## Candidates for a given band gap among crystals that contain gallium

The question addressed is which of 14 crystals that contain gallium has a band gap of 1.29 eV, within 0.10 eV. The band gap is calculated one candidate at a time with PBE in FLEUR.

Known values of the mean atomic mass are available for every candidate, as listed here.

| candidate | structure | mean atomic mass (u) |
|---|---|---|
| MnGa2O4 | spinel | 36.9 |
| Eu3GaO | Pm-3m | 108.3 |
| Mn3Ga2Co6Sb | P-3m1 | 65.0 |
| Ga3InN4 | Pm | 47.5 |
| LaYGa2O6 | R32 | 46.3 |
| GaIr2As | P-6m2 | 132.3 |
| AlGaCu2O4 | P2/m | 36.0 |
| Y3GaN4 | P-43m | 49.1 |
| AlGaCu2O4 | C2/m | 36.0 |
| GaAlSb2 | R3m | 85.1 |
| Sc5GaN6 | P2/m | 31.5 |
| AlGa2InAs4 | P-42m | 72.6 |
| Sc3GaInN5 | R3m | 38.9 |
| LaYGa2O6 | P4/mmm | 46.3 |

The selection is guided by a trend seen in earlier results for crystals that contain gallium: where the mean atomic mass is higher, the band gap is mostly smaller. A first calculation was made for Ga3InN4, giving 0.84 eV. The value is too low. The search moves to a lower mean atomic mass. For AlGaCu2O4 (P2/m), with 36.0 u, the result is 1.26 eV. This crystal is therefore taken to be the one sought, and the search is concluded after two runs.